The goal: among 13 crystals of two elements, find a density of 3.1 g/cm³. Within 0.5 g/cm³ is fine. The density comes from PBEsol, run in CP2K, candidate by candidate.

First, the mean atomic mass. We already have it for all of them:

```
candidate          mean atomic mass (u)
Si3N4 (P6_3/m)                     20.0
AlAg (R-3m)                        67.4
MgSe (NiAs type)                   51.6
ScCu (CsCl type)                   54.3
TiSe2 (rutile)                     68.6
LaSi2 (I4_1/amd)                   65.0
TaN (rock salt)                    97.5
AlSe (rock salt)                   53.0
SiPb (wurtzite)                   117.6
SiC3 (P3m1)                        16.0
CuAu2 (I4/mmm)                    152.5
YGa3 (Cu3Au type)                  74.5
FeTe2 (Pnnm)                      103.7
```

Earlier results on crystals of two elements tell us something. Mean atomic masses and densities mostly rise together there. A higher mean atomic mass points to a higher density. That guides the search.

Let's begin with FeTe2. We get 8.1 g/cm³.

Above target. Next is LaSi2, whose mean atomic mass is lower, at 65.0 u. We get 5.0 g/cm³.

Linear estimate: a mean atomic mass of about 41.3 u. Closest remaining: MgSe, at 51.6 u. Value: 4.2 g/cm³.

A linear estimate from the last two results says: mean atomic mass near 33.2 u. The nearest candidate left is Si3N4, with 20.0 u. Result: 3.1 g/cm³.

That is within the tolerance of the target. So we have found it, after four runs.